# Finding the biaxial strain in the (001) plane at which Ni2Cu3 (C2/m) reaches a target mean nearest-neighbour distance

Find the biaxial strain in the (001) plane at which Ni2Cu3 (C2/m) has a mean nearest-neighbour distance of 2.5170 Å, within 0.0050 Å. The runs use EAM in LAMMPS. The search is restricted to -4.5, -3, -1.5 and 0 %, since no other settings can be run.

We begin at -3 % and obtain 2.4477 Å. So far the result is too low, and stretching a crystal usually moves its atoms apart. This points to -1.5 %, which gives 2.4852 Å. Drawing a straight line through the last two points puts the target near -0.2 %. We run the nearest setting, 0 %, and get 2.5144 Å. The result meets the target 2.5170 Å within the tolerance, so no further run is needed.